The goal is to find the biaxial strain in its plane that brings the maximum atomic spin moment of Mn2AsPS6 (single layer) to 4.08 μB, with a tolerance of 0.01 μB. Each run is an SCAN calculation in VASP. The structures used here come from an earlier relaxation with r2SCAN. The available runs cover 0, +1.5, +3 and +6 %, and no other settings.

We start at +1.5 % and get 4.05 μB. The result is too low, but a single run cannot tell us which way to move. A second run at +6 % gives 4.13 μB.

The linear estimate from the last two runs is about +3.2 %. Of the available settings, +3 % is nearest. It gives 4.08 μB. That is close enough to the target of 4.08 μB, and we stop after three runs.